**Screening crystals that contain platinum for a chosen value of the density**

Using PBE in GPAW 26.7.0, we calculate the density of 11 crystals that contain platinum one at a time until one comes to 10.10 g/cm³, within 0.30 g/cm³.

We already have the mean atomic mass for all candidates. These values are listed here.

| candidate | mean atomic mass (u) |
|---|---|
| PdPt3Si4 (I4mm) | 100.5 |
| Co3PtSi4 (R3) | 60.5 |
| Ca2ZnPt (Amm2) | 85.2 |
| K2PtF6 (P-3m1) | 43.0 |
| YPt2Si2 (P4/nmm) | 107.0 |
| Pt6SiGe2 (P-6) | 149.3 |
| NiPtSiGe (Pm) | 88.6 |
| Pd5PtGe3 (Amm2) | 105.0 |
| NiAu2PtSi4 (Pm) | 95.0 |
| Co2NiPt (Pmmm) | 92.9 |
| TaFeNiPt (P4mm) | 122.6 |

The choice is guided by what earlier results show for crystals that contain platinum, namely that a higher mean atomic mass mostly comes with a higher density.

1. Our first choice is Pt6SiGe2. Its density is 15.94 g/cm³.
2. Too high. The next candidate, PdPt3Si4, has a lower mean atomic mass (100.5 u) and gives 11.29 g/cm³.
3. Fitting a straight line to the last two results gives a mean atomic mass of about 88.0 u for the target. The best match left is NiPtSiGe, with 88.6 u, and it gives 10.09 g/cm³.

Since the result lies within the tolerance, this is the crystal sought and no further candidates need checking.